Which of 9 crystals that contain boron has a density of 6.01 g/cm³, within 0.10 g/cm³? We answer this by calculating the density with PBEsol in the unnamed code, one candidate after the other. The following table gives the known mean atomic mass of each candidate.

| candidate | mean atomic mass (u) |
|---|---|
| AlGa2BP4 (Pm) | 38 |
| Ga2B3As5 (R3m) | 55 |
| Al2CoB6 (R-3m) | 20 |
| ScAl2B2N5 (R3m) | 19 |
| Sr2MgB2Se6 (C2/m) | 63 |
| GaB2Sb3 (P3m1) | 76 |
| Ba3B2P4 (P2_12_12_1) | 62 |
| Zr2RuB (P6_3/mmc) | 74 |
| Sc2BN3 (P4/mmm) | 24 |

Among crystals that contain boron, a higher mean atomic mass has mostly gone with a higher density in earlier results, and the search uses this to choose the next candidate.

For the first candidate, AlGa2BP4, the calculation gives 3.51 g/cm³. Since the value is too low, we pick GaB2Sb3, whose mean atomic mass is higher at 76 u. The calculation gives 6.02 g/cm³. This crystal therefore meets the target of 6.01 g/cm³, and the search is complete after two runs.